The task is to find, among 11 crystals of space group R3, a crystal whose minimum direct gap is 4.46 eV to within 0.10 eV. The minimum direct gap is computed with AM05 in Quantum ESPRESSO, one crystal after another. The crystal structures had been relaxed with PBEsol before these calculations. The table lists the mean atomic mass of the candidates, which is known in advance.

```
candidate   mean atomic mass (u)
Li2BiSbO6                  44.06
Zn2SiSnO6                  37.35
Li2TaNbSe6                 76.16
Y2GaInO6                   45.83
Sc3AlO6                    25.78
Y3AlO6                     38.97
AlGa2InO6                  37.72
Sc2GaInO6                  37.04
ScAlGa2O6                  30.74
ScGa2InO6                  39.52
Li2NbBiO6                  41.18
```

Earlier results for crystals of space group R3 show that those with a higher mean atomic mass mostly have a smaller minimum direct gap. We use this to decide which candidate to try next.

The first calculation, for Zn2SiSnO6, gives 2.44 eV. As the value falls short of the target, the next candidate is chosen with a lower mean atomic mass. This is Sc3AlO6 (25.78 u), which yields 4.50 eV. That makes it the crystal we set out to find.